The aim is to find, among 13 films with (100) faces, one with an ionisation energy of 4.814 eV within 0.100 eV. Candidates are calculated one at a time with PBEsol in GPAW.

The band gap of every candidate is known from previous calculations and is tabulated as follows.

| candidate | crystal structure | film | band gap (eV) |
|---|---|---|---|
| YClO(100) | P4/nmm | 9.7 Å | 4.328 |
| NaAs(100) | P2_12_12_1 | 5.9 Å | 0.309 |
| SiGe4Sn(100) | Imm2 | 4.1 Å, H-capped | 1.459 |
| ZnCl2(100) | Pna2_1 | 12.8 Å | 3.188 |
| NaZnP(100) | P4/nmm | 8.0 Å | 0.695 |
| AlCuO2(100) | Pna2_1 | 13.0 Å | 0.739 |
| TiO2(100) | C2/m | 11.6 Å | 1.743 |
| GeSn2C(100) | Pmn2_1 | 7.8 Å | 0.299 |
| Sr2Ca2Bi2O(100) | Imm2 | 4.8 Å | 0.614 |
| MgZn5O6(100) | C2 | 14.5 Å | 1.269 |
| Pb5TeSe4(100) | C2/m | 12.6 Å | 0.622 |
| Si2Ge3Sn(100) | Pmn2_1 | 4.0 Å, H-capped | 1.934 |
| Ca2ZrGeB2P2(100) | – | 8 Å, Zr at the surface | 0.260 |

Within films with (100) faces, earlier data show that crystals with a larger band gap mostly also have a higher ionisation energy. This is used to direct the search.

The search begins with ZnCl2(100). Its ionisation energy is calculated as 7.119 eV. As the value is above the target, AlCuO2(100) is tried next, having a smaller band gap (0.739 eV). It yields 4.876 eV. The crystal therefore meets the requirement, and the search stops after two runs.